## Finding the biaxial strain in the (001) plane that gives ScAl2InN4 (I-4) a target maximum zone-centre phonon frequency without LO shift

Task: find the biaxial strain in the (001) plane at which the maximum zone-centre phonon frequency without LO shift of ScAl2InN4 (I-4) reaches 699.69 cm⁻¹, within 1.00 cm⁻¹. Each run calculates the maximum zone-centre phonon frequency without LO shift with PBEsol in VASP. Runs are possible only at -3, -2, -1 and 0 %.

A first run at 0 % yields 673.43 cm⁻¹. Result of the first run, at the edge of the range: too low. The search therefore moves to the only side left and runs -2 %, obtaining 690.69 cm⁻¹. A straight line through the last two runs reaches the target at about -3.0 %. The nearest available setting, -3 %, gives 699.85 cm⁻¹. That is close enough to 699.69 cm⁻¹, and no further runs are made.